Matching a target ionisation energy within films that contain magnesium

This search goes through 12 films that contain magnesium to find one with an ionisation energy of 3.418 eV, within 0.100 eV. The ionisation energy is calculated for one candidate at a time, using PBEsol in Quantum ESPRESSO 7.5. The table below lists the band gap for each candidate, as found in earlier calculations.

```
candidate         crystal structure    film  band gap (eV)
MgZn2Cd2Te5(010)               Imm2   8.9 Å          1.659
LiMgN(001)                     Pnma   7.5 Å          0.172
MgZn2CdS4(11-20)                R3m   7.8 Å          2.357
MgSiN2(100)                  Pna2_1  13.2 Å          2.291
Mg4CdO5(010)                   Immm   6.5 Å          2.219
Mg4ZnO5(110)                 I4/mmm   4.2 Å          2.468
MgTa2O6(001)               P4_2/mnm  13.8 Å          2.698
CaMgS2(11-20)                  R-3m   7.7 Å          2.306
MgZnSe2(11-20)                  R3m  12.2 Å          2.076
MgZnHg3Te5(100)                Imm2   6.8 Å          0.975
Mg2Si(111)             antifluorite   7.3 Å          0.666
CaMgSi(001)                    Pnma   4.1 Å          0.460
```

Among films that contain magnesium, a larger band gap has mostly gone together with a higher ionisation energy in earlier results, which helps guide the choice here.

Starting with MgSiN2(100), we get 4.855 eV. Too high, so the next candidate should have a smaller band gap. We take MgZn2Cd2Te5(010) (1.659 eV) and get 5.312 eV. The result for MgZn2Cd2Te5(010) went the wrong way, so the band gap alone does not decide it. We continue with the search. To bring the value down, we choose a crystal with a smaller band gap, namely Mg2Si(111) (0.666 eV). The result is 3.454 eV. The result falls inside the tolerance, so this crystal is the one we were after.